**Density of Rh (fcc) as a function of strain along [111] under uniaxial stress**

At which strain along [111] under uniaxial stress does the density of Rh (fcc) reach 12.465 g/cm³, within 0.010 g/cm³? Calculations with r2SCAN in the unnamed code answer this. Runs are available only at -1.2, 0, +1.2 and +2.4 %.

A first calculation at +1.2 % yields 12.371 g/cm³. It is known that stretching a crystal usually lowers its density. The value so far being too low, -1.2 % was chosen next and gave 12.547 g/cm³.

A linear estimate points to roughly -0.1 %, so the next run is at the nearest setting, 0 %. It gives 12.461 g/cm³. The value is close enough to the target, so no further run is needed. The search took three runs.